The question is which of 13 crystals that contain beryllium has a band gap of 3.21 eV, within 0.10 eV. I calculated the band gap for one candidate at a time, with r2SCAN in VASP 6.6.1. From earlier calculations we have the formation energy for each candidate:

| candidate | formation energy (eV/atom) |
|---|---|
| BeAl2C2 (P-3m1) | 0.1166 |
| Zn2BeCdTe2Se2 (Cmm2) | −0.6337 |
| BeTe (wurtzite) | −0.4601 |
| ZnBeSn2As4 (I-4) | −0.2573 |
| Zn3Be2Se4S (R3m) | −0.8592 |
| ZnBeS2 (I-42d) | −1.0936 |
| ZnBeTeS (R3m) | −0.5947 |
| BeNi (CsCl type) | −0.4677 |
| BeIn2P2S (P-6m2) | −0.1589 |
| BeF2 (P6_222) | −3.5060 |
| Zn2BeSeS2 (Imm2) | −0.9874 |
| VBe12 (I4/mmm) | −0.1145 |
| BaBe2Sb2 (I4/mmm) | −0.4380 |

Among crystals that contain beryllium, a higher formation energy mostly goes with a smaller band gap. That is what earlier results show. It guided my choice here.

1. I started with ZnBeS2, which gives 3.58 eV.
2. The result is above the target. I moved to a crystal with a higher formation energy, Zn2BeSeS2 with −0.9874 eV/atom. It comes out at 3.19 eV.

So this is the crystal that meets 3.21 eV.